Of 9 crystals that contain germanium, we looked for one with a shear modulus of 112.6 GPa to within 2.0 GPa, calculating the shear modulus with PET-OMAD-S in UPET for one candidate at a time.

The volume per atom of each candidate was known from earlier calculations:

\begin{tabular}{lr}
\hline
candidate & volume per atom (Å³) \\
\hline
ZnPtGe2 (P-3m1) & 17.6 \\
Si4GeSn (Imm2) & 22.5 \\
HfSi5Ge5C (Cm) & 20.0 \\
Ge7C (P-43m) & 19.6 \\
PdWGe (P-62m) & 14.9 \\
Si3GeSn3 (Cm) & 26.0 \\
SiGeSnPb2C3 (P1) & 17.9 \\
Ti2WSi5Ge (C2) & 13.9 \\
Zr2Ge2SeS (P4mm) & 18.0 \\
\hline
\end{tabular}

The choice was guided by earlier results for crystals that contain germanium: a larger volume per atom mostly went with a lower shear modulus. First, PdWGe was calculated and gave 78.6 GPa. To bring the value up, we picked Ti2WSi5Ge, with a smaller volume per atom of 13.9 Å³, and obtained 113.9 GPa. This crystal was the one sought, which ended the search.